# Finding a target maximum zone-centre phonon frequency without LO shift among crystals of space group R-3m

Task: which of 12 crystals of space group R-3m has a maximum zone-centre phonon frequency without LO shift of 557.6 cm⁻¹, within 20.0 cm⁻¹? We calculate the maximum zone-centre phonon frequency without LO shift with LDA in CP2K, one candidate at a time.

Earlier calculations provide one more number per candidate, the mean nearest-neighbour distance. See the table.

| candidate | mean nearest-neighbour distance (Å) |
|---|---|
| SnPbTe2 | 3.1389 |
| KScO2 | 2.2496 |
| Ca6As3P | 2.8677 |
| KScTe2 | 3.0219 |
| In4C3 | 2.2090 |
| Y2Se3 | 2.7553 |
| Sc2Se3 | 2.6106 |
| InTlS2 | 2.7481 |
| ZnGeTe2 | 2.8536 |
| GaInSb2 | 2.8784 |
| PbSnS2 | 2.8623 |
| TiSn3S8 | 2.4765 |

For crystals of space group R-3m, earlier results show that a larger mean nearest-neighbour distance mostly goes with a lower maximum zone-centre phonon frequency without LO shift. We use this to pick the next candidate.

1. For PbSnS2, the first candidate, the maximum zone-centre phonon frequency without LO shift is 230.1 cm⁻¹.
2. The result is too low, so we go to a smaller mean nearest-neighbour distance. The next candidate is In4C3 (mean nearest-neighbour distance 2.2090 Å). We get 555.8 cm⁻¹.

The search ends here, after two runs. This is the crystal we looked for.